**Finding the wanted volume per atom among crystals that contain phosphorus**

Goal: among 16 crystals that contain phosphorus, one with a volume per atom of 12.2 Å³, within 0.6 Å³. The volume per atom is calculated per candidate with MACE-MPA-0 in MACE.

The mean atomic mass needs no new calculation. Its values for all candidates are:

| candidate | mean atomic mass (u) |
|---|---|
| TaP4 (P4/mmm) | 60.97 |
| Sc2AlGa3P5N (P31m) | 41.24 |
| BaMn2P2 (I4/mmm) | 61.83 |
| Ga8P7N (Fm-3m) | 49.29 |
| TaNb3As2P2 (Cm) | 83.93 |
| Al2In3As4P (R3m) | 72.91 |
| Mn3Co3SbAsP (P-6) | 63.25 |
| Ca2SbPO6 (Fm-3m) | 32.89 |
| MnPO4 (Cmcm) | 24.98 |
| FeNi2PO6 (R3) | 30.02 |
| AlIn4As2P3 (Cm) | 72.90 |
| Ga2BiP (R3m) | 94.85 |
| MgGeAsP (I2_12_12_1) | 50.71 |
| TaNb3P4 (Imm2) | 72.95 |
| MoP4 (C2/c) | 43.97 |
| Ag6AsPO6 (R3) | 60.65 |

Within crystals that contain phosphorus, earlier results show that the volume per atom is mostly larger when the mean atomic mass is higher. Candidates are chosen with this in mind.

We start with BaMn2P2 and obtain a volume per atom of 18.6 Å³.

Since the value is above the target, the next choice is Sc2AlGa3P5N, whose mean atomic mass is lower at 41.24 u. The result is 20.6 Å³.

The rule of thumb fails for Sc2AlGa3P5N, whose result moved away from the target. Since the mean atomic mass is not the only factor, we keep searching. We need a lower value and therefore a lower mean atomic mass. The next candidate, MnPO4 (24.98 u), yields 11.6 Å³.

This crystal is the one that was looked for, and the search ends.